At which biaxial strain in the (111) plane does Al3In (Cu3Au type) reach a volume per atom of 19.30 Å³, within 0.02 Å³? We answer that by running PBE calculations in SIESTA 5.4.2. We can only run it at -1.5, -0.75, 0, +0.75 and +1.5 %, so those are the settings to pick from.

At +1.5 %, the result is 19.34 Å³.

So far the result is too high. The physics helps here: stretching a crystal usually gives it more volume. Following that, we pick +0.75 %, which comes out at 19.24 Å³.

Neither +0.75 % nor +1.5 % gets within the tolerance of the target, even though 19.30 Å³ falls between their results and there is no setting in between. Of the two, +1.5 % comes closest, at 19.34 Å³. Drawing a line between them, we'd expect to reach the target near +1.20 %.